Screening crystals that contain arsenic for a target Debye temperature

In this exercise, we search 10 crystals that contain arsenic for one with a Debye temperature of 449 K, to within 8 K. Each candidate is calculated separately with WC in GPAW.

The table below lists the mean nearest-neighbour distance for each candidate, taken from earlier calculations.

```
candidate              mean nearest-neighbour distance (Å)
ZrCoAs (half-Heusler)                                2.502
Al4As3P (Amm2)                                       2.418
Al3AsP2 (I-4m2)                                      2.390
AlGaB2As4 (P-42m)                                    2.214
In2AsP (P-4m2)                                       2.574
InAs (zinc blende)                                   2.633
Al2SbAs (P-4m2)                                      2.532
Ga4As3P (Amm2)                                       2.421
NbAs (I4_1md)                                        2.607
Ga5As4P (I-4)                                        2.421
```

To choose the next candidate, we use a trend seen in earlier results for crystals that contain arsenic: those with a larger mean nearest-neighbour distance mostly have a lower Debye temperature.

First we calculate Ga4As3P and obtain 348 K.

We need a higher result, which points to a smaller mean nearest-neighbour distance. AlGaB2As4, with 2.214 Å, gives 455 K.

We are within the tolerance now, so the search stops here with this crystal after two runs.